### Tuning the mean nearest-neighbour distance of Fe2SiGe (P-6m2) by biaxial strain in the (0001) plane

Calculations with PBEsol, run in the unnamed plane-wave code, were set up to find the biaxial strain in the (0001) plane at which the mean nearest-neighbour distance of Fe2SiGe (P-6m2) reached 2.3799 Å, give or take 0.0004 Å. Only a fixed set of settings was available for the simulations: 0, +1, +2 and +3 %.

Starting at +3 %, the calculation returned 2.3829 Å. With the current value too high, the search drew on a basic fact: stretching a crystal usually moves its atoms apart. Following it, the next run was made at +2 % and gave 2.3801 Å. The value was within the tolerance of the target, which ended the search after two runs.